**Locating the strain along [010] under uniaxial stress at which Al2Ga2AsP3 (Amm2) attains a prescribed transverse strain**

The question here is at which strain along [010] under uniaxial stress the transverse strain of Al2Ga2AsP3 (Amm2) reaches 0.241 %, within 0.060 %, and calculations with PBE in VASP are used to answer it. At our disposal are runs at the settings -2.4, -1.2, +1.2 and +2.4 % and at no others, and it is within this set that the answer has to be found.

At +2.4 %, the starting point, the result is -0.565 %. It is known that a crystal that is stretched in one direction usually shrinks across it. With the current value too low, this fixes the side on which the search must continue, and the run with +1.2 % returned -0.281 %. A linear estimate from the last two results places the target at about -1.0 %, so the next run is made at -1.2 %, the closest setting available, and gives 0.280 %. The value is within the tolerance, so the search stops at this point.